For Ga3As2P (Imm2), the share of Ga replaced by Al was sought at which the lattice parameter a equals 3.9549 Å, within 0.0020 Å. The answer was obtained from PBEsol calculations in VASP. The settings at which runs are possible are limited to 0, 16.7, 66.7, 83.3 and 100 %.

First, a run at 100 % was made, giving 3.9668 Å.
Since the first run already used an extreme setting and its value came out too high, the search could only continue in one direction. The next run was made at 83.3 %, which gave 3.9636 Å.
From a straight line through the last two runs, the target is expected at about 38 %. The closest available setting is 16.7 %, and it gave 3.9511 Å.
With the target between the results at 16.7 % and 83.3 %, the run at 66.7 %, lying between these, was made next and gave 3.9599 Å.
Neither 16.7 % nor 66.7 % gives a result within the tolerance, although the target of 3.9549 Å lies between their results and no available setting lies between them. The closest value, 3.9511 Å, was obtained with 16.7 %. The target would be reached at about 38 % on a straight line between the two.